Goal: among 11 crystals of space group P6_3mc, find one whose minimum direct gap is 2.15 eV within 0.07 eV. Method: LDA calculations in VASP 6.6.1, one candidate after another. From earlier calculations, the formation energy of every candidate is already known:

| candidate | formation energy (eV/atom) |
|---|---|
| Mg2ZnO3 | -2.5698 |
| ZnS | -0.8938 |
| In3AsP2 | -0.2001 |
| MgZnSe2 | -0.9307 |
| MoTeS | -0.6438 |
| K5AuBiP | -0.4235 |
| WTeS | -0.4988 |
| NaSnP | -0.3197 |
| HfTiC2 | -0.3365 |
| K5AuSbP | -0.4543 |
| K5AuAsP | -0.4480 |

The choice is guided by earlier results for crystals of space group P6_3mc. In these, the crystals with a higher formation energy mostly have a smaller minimum direct gap. First, HfTiC2 is calculated. The result is a minimum direct gap of 0.51 eV. The result is below the target. The next choice is a crystal with a lower formation energy: Mg2ZnO3, at -2.5698 eV/atom. It gives 2.13 eV. The result for Mg2ZnO3, 2.13 eV, meets the target. In total, two runs were made.